For MgSc2S4 (spinel), the task is to tune the strain along [001] under uniaxial stress until the volume per atom is 21.23 Å³ to within 0.01 Å³. The calculations were done with PBEsol in VASP 6.6.1. Only -1.5, 0, +1.5 and +3 % are available as settings for the runs, so intermediate values can't be checked directly.

Starting at 0 %, the result is 21.17 Å³. The current value is too low, and stretching a crystal usually gives it more volume. That makes +1.5 % the sensible next step. It gave 21.23 Å³. Good enough, as it's inside the tolerance, and the search ends there.